### Finding the pressure at which GaIn2As2P (Immm) reaches a target mean nearest-neighbour distance

Target: a mean nearest-neighbour distance of 2.654 Å for GaIn2As2P (Immm), within 0.002 Å. Setting to vary: pressure. Each value is calculated with LDA in SIESTA 5.4.2. The setting is limited to a fixed set. It can take 0, 1, 2 and 4 GPa, and nothing in between.

First run: 2 GPa. Result: 2.648 Å.
The current result is too low. We know that pressure usually brings the atoms closer together. So we move to 0 GPa. The result there is 2.667 Å.
A straight line through the last two runs reaches the target at about 1.4 GPa. The nearest available setting is 1 GPa. It gives 2.657 Å.
No setting meets the target. 1 GPa and 2 GPa are neighbours, and 2.654 Å lies between their results. Neither result is within the tolerance. The closest is 1 GPa, with 2.657 Å. A straight line between the two results reaches 2.654 Å at about 1.3 GPa.